We look for the biaxial strain in the (001) plane at which the density of Sc2Si2O7 (C2/m) equals 3.252 g/cm³, allowing a tolerance of 0.007 g/cm³. The answer comes from calculations with rigid-ion Morse in LAMMPS. Keep in mind that runs exist only for 0, +1, +2 and +3 %, so the answer must be one of these settings.

Run one is made at 0 %. It gives 3.342 g/cm³. The value so far is too high. Since stretching a crystal usually lowers its density, the next setting to try is +2 %, which gives 3.272 g/cm³.

Drawing a straight line through the last two points gives about +2.6 % for the target. The nearest setting we can use is +3 %. It gives 3.239 g/cm³. The search ends without a match. Settings +2 % and +3 % sit next to each other and their results enclose 3.252 g/cm³, yet both fall outside the tolerance. The best available choice is +3 %, giving 3.239 g/cm³, and a straight line between the two results would reach the target near +2.6 %.

For reference, the runs described in this section are listed below in the order they were performed.

| strain (%) | density (g/cm³) |
|---|---|
| 0 | 3.342 |
| 2 | 3.272 |
| 3 | 3.239 |